Goal: a density of 8.13 g/cm³ for Fe3GeSn (R3m), within 0.01 g/cm³, by adjusting the biaxial strain in the (0001) plane. Calculations: PBE, the unnamed code. Runs are possible at -2.25, -1.5, -0.75 and 0 % and at no other settings.

I began with 0 % and got 7.96 g/cm³. The result so far is too low. Since stretching a crystal usually lowers its density, I moved to −0.75 %, which gives 8.04 g/cm³.

By a straight line through the two latest results the target lies at about −1.59 %. At −1.5 %, the closest available, I get 8.13 g/cm³. With 8.13 g/cm³ at −1.5 %, the target of 8.13 g/cm³ is met. I needed three runs.